LuYO3 (P3m1): finding the biaxial strain in the (0001) plane that gives the wanted minimum direct gap

The task: find the biaxial strain in the (0001) plane at which LuYO3 (P3m1) has a minimum direct gap of 4.051 eV, within 0.005 eV. We use PBE in CP2K 2026.2 for each run. Pick from 0, +1.2, +2.4 and +3.6 %. Those are the only settings we can run.

The first try is at 0 %, and it gives 4.095 eV.

The first run sat at one end of the settings, and the value was too high. There is nowhere to go but the other way. So the next run uses +2.4 %, which gives 4.021 eV.

A straight line through the last two points meets the target at roughly +1.4 %. So we try +1.2 % next. The result is 4.053 eV.

The search ends here, after three runs, since this result meets the target within the tolerance.

The table below lists all of these runs, in the order they were made.

| strain (%) | minimum direct gap (eV) |
|---|---|
| 0 | 4.095 |
| 2.4 | 4.021 |
| 1.2 | 4.053 |